### Locating a target formation energy among crystals of four elements

The question here is which of 16 crystals of four elements has a formation energy of -0.9119 eV/atom, within 0.0700 eV/atom. The formation energy is calculated with PBE in GPAW, one candidate at a time. For each candidate, the mean atomic mass is known in advance, as listed here.

| candidate | structure | mean atomic mass (u) |
|---|---|---|
| BaPbAsI | Pmm2 | 136.6 |
| Al3InSb2P2 | Pmm2 | 62.7 |
| HfCoNiSi2 | F222 | 70.5 |
| W2MoSiGe5 | C2 | 95.0 |
| GaInSbAs | Pmm2 | 95.3 |
| SrMgPt6O8 | Pm-3 | 88.1 |
| Ti2NbMoC4 | Cmm2 | 41.6 |
| MoSnPbO6 | P312 | 57.5 |
| TaNiIr2Si4 | Pm | 92.1 |
| In4Se2SBr | Cm | 91.1 |
| LaYTa2O8 | P1 | 59.8 |
| GaCuBiI | P6_3mc | 117.3 |
| ScInFeS4 | Imma | 49.1 |
| HgPbTeS | P3m1 | 141.9 |
| ZrCoRuSi2 | I-4m2 | 61.5 |
| Hf2NbCN2 | Imm2 | 81.7 |

Earlier results help here. Among crystals of four elements, those whose mean atomic mass is higher mostly have a formation energy that is higher, and this guides the choice. A first calculation for BaPbAsI yields a formation energy of -0.7378 eV/atom. The result is too high. Following the rule of thumb, we pick GaCuBiI, which has a lower mean atomic mass of 117.3 u, and obtain 0.1688 eV/atom. The result for GaCuBiI moved away from the target, against the rule of thumb, so the mean atomic mass is evidently not all that matters. Being above the target, this points to a lower mean atomic mass, so we try Hf2NbCN2 at 81.7 u. It yields -1.3061 eV/atom. A straight line through the last two results puts the target at a mean atomic mass of about 91.2 u. Of the remaining candidates, In4Se2SBr comes nearest with 91.1 u, and it gives -0.3858 eV/atom. Following a straight line through the previous two results leads to a mean atomic mass of about 85.7 u, so the next candidate is SrMgPt6O8, at 88.1 u. It gives -0.9261 eV/atom. That settles the search: this crystal is the one that was looked for.